The task is to find the biaxial strain in the (0001) plane at which ReMoSeS3 (P-6m2) has a density of states near the Fermi level of 0.42 states/eV per atom, to within 0.01 states/eV per atom. The calculations use WC in GPAW. Before the calculations, each structure was relaxed using PBE+D3(BJ). The calculations can be set up for the following settings and no others: 0, +1, +2 and +3 %.

At +3 %, the first calculation yields 0.50 states/eV per atom.

The first result, taken at an end of the range, was too high. This leaves only one direction open. Running with +1 % gives 0.42 states/eV per atom.

The result lies within the tolerance, and the target of 0.42 states/eV per atom is met after two runs.